**Screening crystals that contain chromium for a wanted density**

We are looking for a crystal among 14 crystals that contain chromium with a density of 12.989 g/cm³, give or take 0.300 g/cm³. Each candidate is calculated in turn with PBE in the unnamed code.

For each candidate the mean atomic mass is already available:

```
candidate,structure,mean atomic mass (u)
Nb3Cr2N5,C2/m,45.3
Hf2Ta3CrSb2,Pm,149.4
NbCrW2As2,P4mm,110.4
V2CrWN2,P4mm,61.0
HfTi4Cr2N7,R3m,40.9
YCrO3,Pnma,37.8
NbCrP,Pnma,58.6
CrCd2FePt2,R3m,120.5
NbCrN,P4/nmm,53.0
CrSb2,Pnnm,98.5
CrWSi2Ge2,Amm2,72.9
Cr2Tl,I4/mmm,102.8
Ta2CrB2,P4/mbm,87.1
CrWO6,P4mm,41.5
```

To choose among the candidates, we lean on earlier results for crystals that contain chromium. In those, a higher mean atomic mass mostly came with a higher density.

We start with CrCd2FePt2, which gives 9.999 g/cm³.

That is too low. The next candidate, Hf2Ta3CrSb2, has a higher mean atomic mass (149.4 u) and gives 13.150 g/cm³.

This is close enough to the target of 12.989 g/cm³, so the search ends with this crystal after two runs.